**Log: screening crystals that contain silicon by minimum direct gap**

Goal: among 9 crystals that contain silicon, one with a minimum direct gap of 0.987 eV, within 0.100 eV. I run rev-vdW-DF2 in VASP on the candidates one after the other. Before these runs, the structures were relaxed with r2SCAN.

For each candidate I already have the mean atomic mass:

| candidate | mean atomic mass (u) |
|---|---|
| Si3Sn (C2/m) | 50.74 |
| SiGeO4 (P321) | 27.45 |
| SiO2 (P6_222) | 20.03 |
| SiGeSnO6 (P1) | 35.05 |
| Si2SnO6 (C222) | 30.10 |
| SiGe4 (C2/m) | 63.72 |
| SiGe (Cm) | 50.36 |
| SiGe3 (P3m1) | 61.49 |
| CdAg2SiSe4 (I-42m) | 84.01 |

From what I have seen before for crystals that contain silicon, the minimum direct gap tends to fall as the mean atomic mass rises. I pick candidates on that basis.

For Si3Sn, the first candidate, the result is 0.340 eV. That falls short, so I went to a lower mean atomic mass with SiGeSnO6 (35.05 u): 3.142 eV. By a straight line through the last two points, the target lies at a mean atomic mass of about 47.12 u. Of the candidates left, SiGe is closest with 50.36 u. It gives 1.002 eV. Close enough to 0.987 eV. This is the one.